Search over 12 crystals that contain barium for an effective hole mass of 0.466 mₑ within 0.030 mₑ. Method: PBEsol in the unnamed code, one candidate per run. Earlier calculations give the minimum direct gap of each candidate:

```
candidate    structure  minimum direct gap (eV)
Ba8P4H2O        I4/mmm                     0.56
BaSrZn2S2O2       Amm2                     2.37
BaSe         rock salt                     2.03
BaLa3As3S        P-6m2                     1.11
BaMgSO            Cmcm                     2.50
BaHfAl2O6       P4/mmm                     2.54
Ba2Ti3PbO9       P-3m1                     2.09
BaP              P-6m2                     0.42
BaZrGa2O6       P4/mmm                     2.23
Ba3Hf2PbO9      P4/mmm                     1.32
Ba2ZnAsN        P2_1/m                     0.60
BaScIO2           Cmcm                     2.95
```

For crystals that contain barium, earlier results link a larger minimum direct gap mostly to a larger effective hole mass. The next candidate is picked accordingly. For BaSrZn2S2O2, tried first, the effective hole mass comes out at 0.642 mₑ. Too high, hence BaSe, with minimum direct gap 2.03 eV, which is smaller. It gives 0.457 mₑ. This matches 0.466 mₑ within the tolerance, so this crystal is the one looked for.